At what biaxial strain in the (0001) plane does the minimum direct gap of LuYAl2O6 (P-3m1) come to 3.880 eV, within 0.009 eV? The runs below, done with PBE in CP2K 2026.2, answer this. I should say that runs are possible at -1.6, -0.8, 0, +0.8 and +1.6 % and at nothing in between.

At +1.6 %, the first calculation gave 3.792 eV.

The first run was at one end of the available settings, and its result came out too low. That leaves only the settings on one side, so the next run used +0.8 %, which gives 3.834 eV.

A linear estimate from the last two runs gives about -0.08 %. The next run was therefore at 0 %, the nearest available setting, with a result of 3.878 eV.

This result is close enough to 3.880 eV, so no further runs are needed. The search took three runs in total.